Searching crystals with the wurtzite structure for a given band gap

We look among 12 crystals with the wurtzite structure for one whose band gap is 5.356 eV, to within 0.100 eV. Each candidate is calculated separately with LAK in VASP 6.6.1. All structures were first relaxed with r2SCAN. The calculations here then started from them. The table lists the known mean atomic mass of each candidate.

```json
[
  {"candidate": "GaSb", "mean atomic mass (u)": 95.7},
  {"candidate": "HgTe", "mean atomic mass (u)": 164.1},
  {"candidate": "TaAs", "mean atomic mass (u)": 127.9},
  {"candidate": "ZnTe", "mean atomic mass (u)": 96.5},
  {"candidate": "AlN", "mean atomic mass (u)": 20.5},
  {"candidate": "TaN", "mean atomic mass (u)": 97.5},
  {"candidate": "CdTe", "mean atomic mass (u)": 120.0},
  {"candidate": "GeSn", "mean atomic mass (u)": 95.7},
  {"candidate": "CdS", "mean atomic mass (u)": 72.2},
  {"candidate": "TaP", "mean atomic mass (u)": 106.0},
  {"candidate": "GaAs", "mean atomic mass (u)": 72.3},
  {"candidate": "AlAs", "mean atomic mass (u)": 51.0}
]
```

The choice is guided by earlier results for crystals with the wurtzite structure, in which a higher mean atomic mass mostly meant a smaller band gap.

The first run, for TaAs, gives 0.000 eV. Since that is too low, we pick a crystal with a lower mean atomic mass, namely AlN at 20.5 u. It gives 5.409 eV. This is the crystal that was sought, with a value matching 5.356 eV.